## The longitudinal speed of sound of crystals of space group Pmn2_1 and the closest match to a target

Which of 11 crystals of space group Pmn2_1 has a longitudinal speed of sound of 7.04 km/s, within 0.20 km/s? The longitudinal speed of sound is calculated with r2SCAN in VASP, one candidate at a time.

The following table lists the volume per atom for every candidate, taken from earlier calculations.

```
candidate  volume per atom (Å³)
In2SbAs                    31.8
RuSbAs                     19.1
ScInN2                     15.1
GaAlAs2                    22.8
RuAsP                      15.7
HgCdSe2                    29.3
Al2AsP                     21.6
Cd2SeS                     27.1
AlGaPN                     15.2
AlInAs2                    25.5
Ag3AsSe4                   25.3
```

Among crystals of space group Pmn2_1, a larger volume per atom has mostly gone with a lower longitudinal speed of sound in earlier results, and the search uses this as a guide.

1. For the first candidate, GaAlAs2, the longitudinal speed of sound comes out as 5.51 km/s.
2. Since the value lies below the target, RuAsP is chosen next for its smaller volume per atom of 15.7 Å³. It yields 7.01 km/s.

This is the crystal that was looked for, and the search stops here.